Objective: the biaxial strain in the (001) plane at which SiGe3 (C2/m) has a maximum zone-centre phonon frequency without LO shift of 478.90 cm⁻¹, to within 1.00 cm⁻¹. Method: PBEsol as implemented in GPAW. Calculations are available only at the following settings: -3, -2, -1 and 0 %.

Starting at 0 %, the calculation returns 457.99 cm⁻¹. With the first result, obtained at the end of the range, lying below the target, the remaining candidates all lie on one side. -1 % follows and yields 468.11 cm⁻¹. A linear fit to the two most recent results places the target near -2.1 %. At -2 %, the nearest setting available, the result is 478.37 cm⁻¹. This lies within the tolerance, and the search ends.